# Finding the pressure that gives Al2PN (P3m1) the density we want

Which pressure gives Al2PN (P3m1) a density of 3.04 g/cm³, to within 0.02 g/cm³? We find out by calculating with PET-OMAD-S+D3(BJ) in UPET 0.3.1. The settings we can actually compute are 0, 5, 10, 15 and 20 GPa, and that is the full list.

We start at 0 GPa and get 2.82 g/cm³. Right now we are too low. Here the physics helps: pressure raises the density. That points us to 5 GPa, which gives 2.93 g/cm³.

The linear estimate from the last two runs puts the target at about 10.0 GPa. So we go to 10 GPa, the nearest setting we have, which gives 3.03 g/cm³. Close enough: the result sits within the tolerance, so the search ends here.